The biaxial strain in the (0001) plane at which the volume per atom of Zn3CdS4 (P3m1) reaches 20.819 Å³ within 0.060 Å³ is sought. It is determined by PET-OMat-S+D3(BJ) calculations with UPET 0.3.1. Results can be obtained at -1.5, 0, +1.5 and +3 % and at no intermediate or additional settings.

The first run, at +3 %, gives 21.622 Å³. It is known that stretching a crystal usually gives it more volume. With the current value too high, +1.5 % was therefore chosen next, and 21.210 Å³ was obtained.

The linear estimate based on the last two runs is +0.1 %. Taking the nearest available setting, 0 %, yields 20.796 Å³. This result lies within the tolerance of the target value, so no further runs were made.